## Looking through bismuth-doped crystals for a given substitution energy

We search 9 bismuth-doped crystals for a substitution energy of 5.25 eV, within 0.10 eV, calculating one candidate at a time with rev-vdW-DF2 in VASP 6.6.1.

The table below collects the distance to the site's neighbours of each candidate, as earlier calculations give it.

```json
[
  {"candidate": "TaWS4", "crystal structure": "P-6m2", "defect": "Bi-doped, cell of 24 atoms", "mean distance to neighbours (Å)": 2.67},
  {"candidate": "VS2", "crystal structure": "P6_3mc", "defect": "Bi-doped, cell of 24 atoms", "mean distance to neighbours (Å)": 2.62},
  {"candidate": "Sb2S3", "crystal structure": "Pnma", "defect": "Bi-doped, cell of 40 atoms", "mean distance to neighbours (Å)": 3.09},
  {"candidate": "WMoTe2Se2", "crystal structure": "P3m1", "defect": "Bi-doped, +2.25% biaxial strain in the (0001) plane, cell of 24 atoms", "mean distance to neighbours (Å)": 2.92},
  {"candidate": "Ga2SeS", "crystal structure": "P-6m2", "defect": "Bi-doped, cell of 32 atoms", "mean distance to neighbours (Å)": 2.70},
  {"candidate": "ZrMoTe2Se2", "crystal structure": "P3m1", "defect": "Bi-doped, cell of 24 atoms", "mean distance to neighbours (Å)": 3.04},
  {"candidate": "NbWTeS3", "crystal structure": "P3m1", "defect": "Bi-doped, +0.8% biaxial strain in the (0001) plane, cell of 24 atoms", "mean distance to neighbours (Å)": 2.96},
  {"candidate": "GaIn3Te2Se2", "crystal structure": "P3m1", "defect": "Bi-doped, cell of 32 atoms", "mean distance to neighbours (Å)": 2.93},
  {"candidate": "HfVTe4", "crystal structure": "P2/m", "defect": "Bi-doped, cell of 24 atoms", "mean distance to neighbours (Å)": 3.07}
]
```

Here the distance to the site's neighbours helps us. For bismuth-doped crystals, earlier results show that a larger distance to the site's neighbours mostly means a lower substitution energy, so we pick candidates accordingly.

We begin with Bi-doped NbWTeS3 and get 1.30 eV. Too low. We move to a smaller distance to the site's neighbours and take Bi-doped TaWS4, whose distance to the site's neighbours is 2.67 Å. It gives 5.29 eV. That is the one we want, so we stop the search after two runs.